Among 12 indium-doped crystals that contain phosphorus, one is sought whose substitution energy lies within 0.060 eV of 1.493 eV. Candidates are calculated one after the other, using PBEsol in the unnamed plane-wave code. The table lists the distance to the site's neighbours of each candidate, taken from earlier calculations.

\begin{tabular}{lrrr}
\hline
candidate & crystal structure & defect & mean distance to neighbours (Å) \\
\hline
Al4Ga2P3N3 & P3m1 & In-doped, cell of 48 atoms & 2.425 \\
GaAlP2 & R3m & In-doped, cell of 28 atoms & 2.544 \\
MoP & WC type & In-doped, cell of 36 atoms & 2.580 \\
Cd2Sn2Sb3P & C2 & In-doped, cell of 32 atoms & 2.745 \\
Cd2AsP3 & C2 & In-doped, cell of 24 atoms & 2.680 \\
Ga5As4P & Cm & In-doped, cell of 30 atoms & 2.589 \\
GaP & R-3m & In-doped, cell of 52 atoms & 2.530 \\
MgGeP2 & I-42d & In-doped, cell of 40 atoms & 2.519 \\
MgSnAsP & I2\_12\_12\_1 & In-doped, cell of 40 atoms & 2.612 \\
Al3GaP2N2 & P3m1 & In-doped, cell of 32 atoms & 2.205 \\
MgSiP2 & I-42d & In-doped, cell of 40 atoms & 2.569 \\
Pd5SnP & P4/mmm & In-doped, cell of 28 atoms & 2.832 \\
\hline
\end{tabular}

Among indium-doped crystals that contain phosphorus, those with a larger distance to the site's neighbours mostly have a lower substitution energy. The search uses this as a guide.

The first candidate is In-doped Cd2AsP3. Its substitution energy comes out at 0.440 eV.

Below the target. The search turns to In-doped GaAlP2, whose distance to the site's neighbours is 2.544 Å, a smaller value. Its result is 0.515 eV.

The result is below the target. The next candidate should have a smaller distance to the site's neighbours. In-doped MgGeP2, at 2.519 Å, gives 1.509 eV.

That is close enough to 1.493 eV. This crystal is the one looked for.